Which of 11 crystals that contain indium has a formation energy of -0.413 eV/atom, within 0.050 eV/atom? We calculated the formation energy one candidate at a time with PBEsol in GPAW. Earlier calculations provide the mean nearest-neighbour distance for the candidates, as summarised in the table.

| candidate | structure | mean nearest-neighbour distance (Å) |
|---|---|---|
| Na2GaIn | F-43m | 3.0628 |
| InCoAgPd3 | P3m1 | 2.6463 |
| In2Ni3Cu | P-6m2 | 2.4898 |
| TaInO4 | Cmc2_1 | 1.9609 |
| YSc2InN4 | I4/mmm | 2.2988 |
| GaIn3As4 | Pmm2 | 2.5505 |
| Zn2InAgSe4 | I-42m | 2.4900 |
| Li4GaIn2Bi | R-3m | 2.8194 |
| AlGa3In2Sb6 | Pmm2 | 2.6815 |
| InCuSeS | P-4 | 2.3737 |
| GaIn3Sb4 | Amm2 | 2.7336 |

The choice is guided by earlier results for crystals that contain indium, in which a larger mean nearest-neighbour distance mostly came with a higher formation energy. The first candidate is YSc2InN4, whose formation energy comes out as -1.383 eV/atom. This is too low, so we turned to a crystal with a larger mean nearest-neighbour distance: GaIn3Sb4, whose mean nearest-neighbour distance is 2.7336 Å, gives -0.084 eV/atom. A straight line through the last two results puts the target at a mean nearest-neighbour distance of about 2.6235 Å. Of the remaining candidates, InCoAgPd3 (2.6463 Å) comes nearest, and it gives -0.107 eV/atom. Since the result is too high, we chose Zn2InAgSe4, whose mean nearest-neighbour distance is smaller at 2.4900 Å, and obtained -0.507 eV/atom. The last two results, taken on a straight line, call for a mean nearest-neighbour distance near 2.5267 Å, and the best match remaining, GaIn3As4 with 2.5505 Å, gives -0.219 eV/atom. Taken together, the results so far and the rule guiding the search place the wanted crystal at a mean nearest-neighbour distance between 2.4900 Å and 2.5505 Å, but none of the remaining untried candidates falls in that range. The closest result was that of Zn2InAgSe4, at -0.507 eV/atom, so the search ends here after five runs without a match.